Among 13 sheets that contain selenium, which one reaches an ionisation energy of 6.091 eV, within 0.030 eV? Candidates are calculated one by one with r2SCAN in GPAW 26.7.0. All calculations start from structures already relaxed with PBE. Earlier calculations give the band gap of every candidate, listed below.

```
candidate    band gap (eV)
HfTiSe4              0.162
ZrPtSe4              0.413
TiTeSe               0.457
ZrSe2                0.823
InGeBiSe4            0.930
ZrHfSe2S2            0.864
GeBiSbSe4            1.010
Zr2Hf2Se3S5          1.106
As2SeS2              2.292
Mo3Se2S4             1.673
GaSe                 2.306
Bi2Se2S              1.204
Sc2Se2S              1.657
```

For sheets that contain selenium, earlier results suggest that a larger band gap usually comes with a higher ionisation energy, so the choice follows that trend. Starting with As2SeS2, the result is 5.978 eV. Too low. Moving to a larger band gap, the next candidate is GaSe at 2.306 eV, giving 6.108 eV. Close enough: this is the crystal that was wanted.